**Finding a target density among crystals that contain sulfur**

This memo tracks a search through 16 crystals that contain sulfur for a density of 3.53 g/cm³, within 0.10 g/cm³. Each candidate is run separately with optB86b-vdW in VASP.

Each candidate's mean atomic mass is known beforehand and is listed here.

```
candidate          mean atomic mass (u)
SnPbSeS (Pmm2)                    109.2
LiAgB2S4 (I-4)                     33.1
Ga4Te2SeS (P3m1)                   80.6
KVCu3S4 (P-43m)                    45.4
SiSeS (P3m1)                       46.4
In4Te2SeS (P3m1)                  103.2
Sn2Se3S (Pm)                       84.4
Bi4Te4SeS (P2/m)                  145.7
HfTiSe2S2 (P3m1)                   74.7
Cu2ZnSnS4 (P-42m)                  54.9
TiCdSO2 (P4/mmm)                   44.9
Zn3HgTeSe2S (Pm)                   89.3
Sn2Se3S (P3m1)                     84.4
ScBi2S4I (P4/mmm)                  89.8
Mo2Se3S (P3m1)                     76.8
Zn5Se3S2 (I-4m2)                   62.8
```

Within crystals that contain sulfur, the density is mostly higher when the mean atomic mass is higher, based on earlier results. We lean on that here. First up is Zn3HgTeSe2S, with a density of 5.89 g/cm³. The result is above target, so a lower mean atomic mass is called for. LiAgB2S4 has 33.1 u and comes out at 3.56 g/cm³. That matches the target of 3.53 g/cm³, and the search ends with this crystal.